**Search over pressure for a chosen elastic constant C33 of TiAl (P4/mmm)**

I want the pressure that brings the elastic constant C33 of TiAl (P4/mmm) to 192.73 GPa, within 1.00 GPa, and I find it through PBEsol calculations in Quantum ESPRESSO. The available settings are 0, 2, 4, 6 and 8 GPa. I cannot run the calculation at any other value.

Starting at 2 GPa, I get 184.74 GPa. The value is below the target. With a single run I cannot tell which direction raises it, so I try 6 GPa next and get 198.44 GPa.

A linear estimate from the last two runs puts the target near 4.3 GPa, so I run at 4 GPa, the closest setting available. It gives 192.13 GPa. The search is complete after three runs, as the result falls within the tolerance.